Which of 10 crystals of three elements has an effective electron mass of 0.363 mₑ, within 0.010 mₑ? We calculate the effective electron mass one candidate at a time with PBEsol in VASP.

Known values of the band gap, from earlier calculations, are as follows:

| candidate | band gap (eV) |
|---|---|
| ZnSiN2 (P3m1) | 0.72 |
| NaCu2Br3 (Cmcm) | 1.36 |
| TiGeO4 (P-4m2) | 1.99 |
| CdZnS2 (Pm) | 1.27 |
| Ag3SCl (R3) | 0.65 |
| Ba2ClF3 (Pn-3m) | 5.97 |
| Cd2B2O5 (P-1) | 2.54 |
| AlB2N3 (I-4m2) | 3.03 |
| Sc2AlN3 (I-4m2) | 2.01 |
| LaInO3 (Pnma) | 2.90 |

Candidates are chosen using a trend seen in earlier results for crystals of three elements. Those with a larger band gap mostly show a larger effective electron mass. The calculation for Sc2AlN3, the first candidate, yields an effective electron mass of 0.648 mₑ. The result exceeds the target. We move to a smaller band gap and take ZnSiN2 (0.72 eV), which yields 0.230 mₑ. From the last two results, a linear estimate points to a band gap of roughly 1.13 eV. Among those left, CdZnS2 is closest with 1.27 eV. It returns 0.138 mₑ. CdZnS2 did not follow the expected trend: its result lies further from the target. Other factors besides the band gap matter, and the search continues. To raise the value, the next candidate has a larger band gap. This is TiGeO4 at 1.99 eV, giving 0.365 mₑ. This is within the tolerance, so this crystal is the one sought.